This section follows a search for the strain along [001] under uniaxial stress at which the uniaxial stress of CdCoIrSi (P4mm) equals 0.95 GPa within 0.20 GPa, using PBEsol in VASP. It is worth keeping in mind that the runs are limited to a fixed set of settings, namely -1, -0.5, +0.5 and +1 %.

The first run, at -0.5 %, gives -0.95 GPa. Our current result is too low. We know from physics that more stretching needs more tensile stress. This points to +0.5 % as the next setting, and the calculation gives 0.96 GPa.

Since this lies within the tolerance, no further runs are needed. In total the search took two runs. By interpolation between the runs, exactly 0.95 GPa corresponds to about +0.495 %.